### Determination of the biaxial strain in the (0001) plane that yields a prescribed density in HfTiS4 (P-3m1)

A sequence of runs with r2SCAN+D3(BJ) in VASP 6.6.1 is carried out to identify the biaxial strain in the (0001) plane at which the density of HfTiS4 (P-3m1) equals 4.68 g/cm³ within 0.01 g/cm³. The settings considered here are restricted to -2, -1, 0, +1 and +2 %.

At 0 %, a value of 4.75 g/cm³ is obtained.

It is known that stretching a crystal usually lowers its density. With the current value too high, the calculation was therefore repeated at +1 %, which yielded 4.68 g/cm³. With this value, the target of 4.68 g/cm³ is met within the tolerance, so the search was ended after two runs.